At which biaxial strain in the (001) plane does the strain normal to the plane of GaIn3Sb2As2 (Fmm2) equal 0.7 %, within 0.2 %? PET-MAD-S 1.6 calculations in UPET are used to answer this. Runs are available at -1.5, -0.75, +0.75 and +1.5 % and at no intermediate or further settings.

At +0.75 %, the first calculation gives −0.9 %. Because a crystal that is stretched in a plane usually gets thinner across it, a value that is too low indicates which side to search. The next setting was −1.5 %, and the result was 1.5 %.

A linear estimate from the last two results gives about −0.75 %. The closest setting that can be used is −0.75 %, and it gives 0.7 %. This is sufficiently close to the target of 0.7 %, so the search ends after three runs.